Finding a crystal with a target effective electron mass among crystals of space group Pm

We search 16 crystals of space group Pm for an effective electron mass of 0.30 mₑ, allowing 0.03 mₑ. The effective electron mass of each candidate is computed separately with PBEsol in ABINIT. Below is the band gap of each candidate, as obtained in earlier calculations.

\begin{tabular}{lr}
\hline
candidate & band gap (eV) \\
\hline
MgZn8CdSe10 & 1.144 \\
Al4SeS3 & 1.662 \\
Li4H8Br3ClO4 & 4.547 \\
AlGa4In3P8 & 0.987 \\
Zn3CdTe2Se2 & 0.555 \\
AlGaIn2N4 & 0.623 \\
Sc2AlIn3N6 & 1.733 \\
Al2GaInO6 & 2.485 \\
TaNbSb2O10 & 0.864 \\
ScAl2InN4 & 2.207 \\
RbNaH2O2 & 2.598 \\
Ba2SeSO6 & 3.725 \\
Y2AlBN4 & 0.341 \\
Cd4SeS3 & 0.830 \\
Al3GaSb2As2 & 0.406 \\
AlGa2InP4 & 1.139 \\
\hline
\end{tabular}

For crystals of space group Pm, earlier results link a larger band gap to a larger effective electron mass in most cases. Candidates are picked with this in mind. The first candidate is ScAl2InN4, and its effective electron mass comes out as 0.26 mₑ. To raise the value, the next candidate has a larger band gap. This is Al2GaInO6 at 2.485 eV, giving 0.30 mₑ. With this, the crystal that was looked for is found.